# Finding the biaxial strain in the (001) plane at which LiCl (rock salt) has the desired band gap

At what biaxial strain in the (001) plane does the band gap of LiCl (rock salt) reach 6.031 eV, within 0.010 eV? This is determined by calculations with PBE in CP2K. The available settings are limited to -2, -1, 0, +1 and +2 %, and no runs can be made at other values.

The search begins at 0 %, with a result of 6.200 eV. As the value is above the target and one run cannot show the direction, the next run is at +2 %. The result is 6.031 eV. This agrees with the target of 6.031 eV within the tolerance. The search stops.